**Setting the shear strain between [110] and [001] to reach a chosen mean nearest-neighbour distance in GaSb (zinc blende)**

We want to find the shear strain between [110] and [001] at which the mean nearest-neighbour distance of GaSb (zinc blende) reaches 2.682 Å, within 0.001 Å. We answer this with calculations using PET-OMat-S in UPET 0.3.1. Only the following settings are possible for the runs: 0, +0.75, +1.5 and +2.25 %.

We start at +2.25 %. The result is 2.678 Å. The search started at one end of the range, and the result was too low. That leaves only the settings on one side. I chose +0.75 % for the next run. The result was 2.687 Å. The last two runs give a linear estimate of about +1.58 %. The nearest available setting is +1.5 %. It gives 2.682 Å. So the target of 2.682 Å is met within the tolerance. It took three runs.